Which of 14 films with (110) faces that contain palladium has a net spin moment per atom of 1.14 μB, within 0.05 μB? This is answered by calculating the net spin moment per atom of one candidate at a time, with PBE in VASP.

Listed below is the density of states near the Fermi level for each candidate, known from calculations carried out earlier.

| candidate | crystal structure | film | DOS within 0.2 eV of the Fermi level (states/eV per atom) |
|---|---|---|---|
| Fe2PdPt(110) | Pmmm | 4.4 Å | 0.87 |
| Ni3Pd2(110) | I4/mmm | 5.7 Å | 1.69 |
| NiPdPt2(110) | Pmmm | 4.5 Å | 1.78 |
| Ni2Pd7(110) | – | 12 Å, Ni at the surface | 1.56 |
| MnZnPd2(110) | Pmmm | 9.0 Å | 0.39 |
| Co2Pd7(110) | – | 12 Å, Co at the surface | 1.60 |
| FePd3(110) | Pmmm | 8.9 Å | 0.84 |
| Ni2PdPt(110) | Pmmm | 4.3 Å | 1.80 |
| Fe3Pd2Pt(110) | P4/mmm | 3.8 Å | 1.04 |
| NiAg2Pd(110) | Pmmm | 4.6 Å | 1.02 |
| MnCo2Pd(110) | P4mm | 3.9 Å | 1.17 |
| MnCoNiPd(110) | Pmm2 | 8.6 Å | 0.95 |
| NiPd(110) | P4/mmm | 5.8 Å | 1.69 |
| Ni5Pd2(110) | – | 9 Å, Pd at the surface | 1.63 |

Within films with (110) faces that contain palladium, previous results show an opposite trend between the two properties: as the density of states near the Fermi level increases, the net spin moment per atom mostly decreases. The next candidate is chosen with this in mind.

Co2Pd7(110) is calculated first, with a result of 0.75 μB. Too low, so the next choice is Ni2Pd7(110), whose density of states near the Fermi level is lower (1.56 states/eV per atom). The result is 0.48 μB. Contrary to the rule of thumb, Ni2Pd7(110) moved the result away from the target. The density of states near the Fermi level alone does not decide the outcome, and the search goes on. To bring the result up, the search picks a crystal with a lower density of states near the Fermi level: NiAg2Pd(110) (1.02 states/eV per atom). It gives 0.18 μB. With NiAg2Pd(110), the result went the wrong way. This shows that the density of states near the Fermi level is not the only factor, and the search continues from here. To bring the result up, the search picks a crystal with a lower density of states near the Fermi level: MnZnPd2(110) (0.39 states/eV per atom). It gives 1.11 μB. This crystal meets the target of 1.14 μB, which ends the search.